The maximum zone-centre phonon frequency without LO shift of WTeS (P-3m1) as a function of biaxial strain in the (0001) plane

The aim was to find the biaxial strain in the (0001) plane at which the maximum zone-centre phonon frequency without LO shift of WTeS (P-3m1) came to 403 cm⁻¹, within 1 cm⁻¹. The runs used PBE+D3(BJ) in VASP 6.6.1. Only a fixed set of settings was available for the simulations: -2.25, -1.5, -0.75 and 0 %.

A first calculation at -2.25 % yielded 411 cm⁻¹.

The first run had used the setting at one end of the range, and its value came out too high. That left only settings on one side, so the next run used -0.75 %, which gave 404 cm⁻¹.

With that, the target of 403 cm⁻¹ was met, and the search stopped.